Search for a target electron affinity among films with (110) faces that contain selenium

We sought the crystal among 10 films with (110) faces that contain selenium whose electron affinity is 4.03 eV, within 0.07 eV. The electron affinity was calculated for one candidate at a time with HSE06@PBE in GPAW. The geometries come from an earlier relaxation with PBE. The table below lists the band gap of each candidate, taken from earlier calculations.

```
candidate,crystal structure,film,band gap (eV)
Cd2TeSe(110),–,"9 Å, Se at the surface",1.72
Si5Se2S8(110),–,"10 Å, Se at the surface",3.14
Na2Se(110),antifluorite,9.7 Å,2.85
CaSeO3(110),Pnma,5.2 Å,6.01
ZnSe2(110),Pa-3,9.0 Å,1.72
ZnSe(110),zinc blende,18.3 Å,2.44
CdSe(110),–,"9 Å, Se at the surface",2.05
GaAgSe2(110),I-42d,6.4 Å,2.47
Hg3Te2Se(110),–,"14 Å, Se at the surface",0.50
MgSe(110),rock salt,3.9 Å,2.61
```

The search is guided by a trend seen in earlier results for films with (110) faces that contain selenium. In these, a larger band gap is mostly accompanied by a smaller electron affinity.

The first candidate was Hg3Te2Se(110), with an electron affinity of 5.01 eV.

With the result above the target, we turned to Cd2TeSe(110), whose band gap of 1.72 eV is larger. It yielded 4.21 eV.

A linear estimate based on the last two results points to a band gap of about 1.99 eV. The next candidate was therefore CdSe(110), at 2.05 eV, which gave 4.24 eV.

For CdSe(110), the result went in the wrong direction. The band gap alone therefore does not settle the outcome. Since the value was above the target, we chose a crystal with a larger band gap. The choice was GaAgSe2(110), at 2.47 eV, which gave 3.98 eV.

It is therefore the crystal that was looked for. The search required four runs.